## Finding the pressure that gives BeO (wurtzite) the wanted Debye temperature

At which pressure does the Debye temperature of BeO (wurtzite) reach 1264.62 K, within 1.00 K? I answer this question with PBEsol calculations in VASP. I can only run the calculation at the following settings: 0, 3, 6 and 12 GPa.

I start with a run at 0 GPa and obtain 1236.80 K. At the extreme setting I started from, the result was too low. With just one direction left open, 6 GPa is next, and it gives 1252.15 K.

Fitting a straight line through the two latest runs, I estimate 10.9 GPa. At 12 GPa, the closest setting available, the value is 1264.83 K. At 12 GPa the value is 1264.83 K, which meets the target of 1264.62 K. This took three runs.

Here, in the order in which I made them, are all the runs discussed so far.

```
pressure (GPa)  elastic Debye temperature (K)
0                                     1236.80
6                                     1252.15
12                                    1264.83
```